**The biaxial strain in its plane at which As2Se3 (single layer) reaches a given minimum direct gap**

The question here is what biaxial strain in its plane brings the minimum direct gap of As2Se3 (single layer) to 1.262 eV, within 0.007 eV. Runs with HSE06@PBE in GPAW are used to find it. The calculations use structures that had first been relaxed with r2SCAN. The settings covered by the runs are -1.2, 0, +1.2 and +2.4 %. No other settings can be checked with this data.

Starting at 0 %, the calculation gives 1.380 eV. The value is above the target, and a single run does not show the direction to take. A second run at -1.2 % gives 1.399 eV. Going in that direction made the result worse, so the run at +2.4 %, on the other side, comes next and gives 1.266 eV. This is within the tolerance, and the search ends after three runs.